Objective: a density of 5.640 g/cm³ ± 0.020 g/cm³ for YSe (rock salt), reached by adjusting the biaxial strain in the (001) plane. Method: r2SCAN, run in the unnamed plane-wave code. Only -2, -1, 0, +1 and +2 % are available as settings for the runs.

The initial calculation is made at 0 % and returns 5.838 g/cm³. The result so far is too high, and stretching a crystal usually lowers its density. On that basis the search continues with +2 %, which returns 5.633 g/cm³. That meets the target of 5.640 g/cm³ within the set tolerance, so no further runs are needed.